The question was which of 15 crystals that contain gallium comes to a band gap of 2.657 eV, within 0.090 eV. I calculated the band gap one candidate at a time with MS2 in GPAW 26.7.0. I should add that the structures used here had already been relaxed with PBEsol. The table below lists the mean atomic mass of each candidate, which was already known.

```
candidate           mean atomic mass (u)
NaLiGa2Te4 (I-42m)                 84.97
GaIn2TlTe4 (I222)                 126.77
Ga6AsP5 (P3m1)                     54.01
AlGaB2O6 (R-3)                     21.43
Ga3AsP2 (Cm)                       57.67
GaAlP2 (R3m)                       39.66
GaInP2 (Aem2)                      61.62
Ga2CoO4 (spinel)                   37.48
AlGa2InP4 (P3m1)                   50.64
GaIn2P3 (Imm2)                     65.38
Ga3InB2P6 (P-4m2)                  44.29
Sc2AlGaN4 (P3m1)                   30.33
Al3GaSbAs2P (Pm)                   56.66
Ga5InSb2AsP3 (Pm)                  72.90
Ga4SbAs2P (Cm)                     72.68
```

The choice was guided by earlier results for crystals that contain gallium, where those with a higher mean atomic mass mostly have a smaller band gap.

I started with Ga3AsP2, whose band gap came out at 1.452 eV.

This was too low, which called for a lower mean atomic mass. I chose Sc2AlGaN4 at 30.33 u, and the result was 2.717 eV.

This is therefore the crystal the search was meant to find, reached after two runs.